### Locating the biaxial strain in the (110) plane at which K3NbO8 (I-42m) reaches a target volume per atom

At which biaxial strain in the (110) plane does the volume per atom of K3NbO8 (I-42m) reach 14.77 Å³, within 0.03 Å³? This is answered with PBEsol calculations in VASP 6.6.1. Runs are available only at -2, -1, 0, +1 and +2 %.

At +2 % the result is 15.28 Å³.

The value is too high. Since stretching a crystal usually gives it more volume, the next setting is +1 %, which gives 15.09 Å³.

By a linear estimate the target lies at about −0.7 %. The next run is at the nearest available setting, −1 %: 14.75 Å³.

The target is 14.77 Å³, and this result is within tolerance. The search ends after three runs.